Finding a crystal with a target cohesive energy among crystals of three elements

Using VASP 6.6.1 at the r2SCAN level, I search 12 crystals of three elements for a cohesive energy of 2.61 eV/atom, with a tolerance of 0.08 eV/atom, calculating one candidate at a time. Before these calculations, I relaxed the crystal structures with a different method, HSE06+D3. The following table lists the mean atomic mass of all candidates, which is known beforehand.

| candidate | structure | mean atomic mass (u) |
|---|---|---|
| SeCO | R3m | 35.7 |
| AgCN | P6mm | 44.6 |
| AuCN | R3m | 74.3 |
| AuCN | P6mm | 74.3 |
| InBiSe3 | R3m | 112.1 |
| CuCN | P6mm | 29.9 |
| AgCN | R3m | 44.6 |
| CSO | R3m | 20.0 |
| InBiS3 | R3m | 84.0 |
| PNF2 | Cmc2_1 | 20.7 |
| SiSeS | P2/m | 46.4 |
| InBiTe3 | R3m | 141.3 |

For crystals of three elements, earlier results indicate that the cohesive energy is mostly lower where the mean atomic mass is higher. This guides my choice. The first candidate is PNF2, for which I obtain 4.37 eV/atom. Since the value is too high, the next candidate should have a higher mean atomic mass. I take InBiSe3 (112.1 u), which yields 2.99 eV/atom. A linear estimate from the last two points gives a mean atomic mass of about 137.3 u. I therefore calculate InBiTe3, with 141.3 u the closest remaining, and get 2.62 eV/atom. I therefore take this crystal as the one I was looking for, since its result meets the target within the tolerance. In total I made three runs.